The question addressed here is which of 11 crystals of space group Pmm2 that contain arsenic has a lattice parameter a of 4.102 Å, within 0.020 Å. The lattice parameter a is calculated with PBE+D4 in CP2K, one candidate at a time.

The table below lists the candidates together with their mean atomic masses, which are already known.

```
candidate      mean atomic mass (u)
In6Sb3AsP2                     99.3
Ga6Sb3AsP2                     76.7
GaInSbAs                       95.3
In4SbAsP2                      89.7
Al2In2SbAs2N                   71.2
AlB3As4                        44.9
Al2In2BiSbAs2                  95.5
Al2In2SbAs2P                   73.3
Al6Sb3AsP2                     55.3
Ga3InAs4                       78.0
Al2GaInAsP3                    50.8
```

The choice is guided by earlier results for crystals of space group Pmm2 that contain arsenic, in which those with a higher mean atomic mass mostly also have a larger lattice parameter a.

For Al2In2SbAs2N, the first candidate, the calculated lattice parameter a is 3.916 Å.

As the value falls short of the target, the next candidate is chosen with a higher mean atomic mass. This is In4SbAsP2 (89.7 u), which yields 4.336 Å.

A straight line through the last two results puts the target at a mean atomic mass of about 79.4 u. Of the remaining candidates, Ga3InAs4 comes nearest (78.0 u), and it gives 4.089 Å.

Ga3InAs4 meets the target with 4.089 Å, after three runs.